There are 11 crystals that contain indium to choose from. We want one with a formation energy of -1.315 eV/atom, give or take 0.100 eV/atom. We calculate one candidate at a time with SevenNet-0 in SevenNet.

For each candidate, the mean nearest-neighbour distance is already known from earlier calculations. The table shows these values.

\begin{tabular}{lrr}
\hline
candidate & structure & mean nearest-neighbour distance (Å) \\
\hline
InSb & Pmna & 3.070 \\
Sc2GaInO6 & P-3m1 & 2.086 \\
Al5In3N8 & Pm & 1.956 \\
AlInS3 & P6\_3/mmc & 2.441 \\
LaInO & P4/nmm & 2.634 \\
AlGaIn3P5 & C222\_1 & 2.481 \\
AlGaInSb3 & Cm & 2.725 \\
La3In4BiO12 & Pm & 2.229 \\
GaInAsN & I2\_12\_12\_1 & 2.196 \\
LuInO3 & R-3c & 2.086 \\
InNiCuSb & P2\_1 & 2.604 \\
\hline
\end{tabular}

For crystals that contain indium, earlier results show that the mean nearest-neighbour distance and the formation energy mostly rise together. So a larger mean nearest-neighbour distance points to a higher formation energy. I chose candidates with this in mind.

The search begins with InNiCuSb. Its formation energy is -0.092 eV/atom. That value is too high. We move to a smaller mean nearest-neighbour distance and take La3In4BiO12, whose mean nearest-neighbour distance is 2.229 Å. The result is -2.260 eV/atom. The last two results give a linear estimate of about 2.392 Å for the mean nearest-neighbour distance. Among those left, AlInS3 is nearest, at 2.441 Å. It gives -0.740 eV/atom. After three runs, the search did not find the wanted crystal. Its mean nearest-neighbour distance should lie between 2.229 Å and 2.441 Å, given the search rule and the results so far. We have no untried candidate with a mean nearest-neighbour distance in that range. Of the crystals we tried, AlInS3 came closest, with -0.740 eV/atom.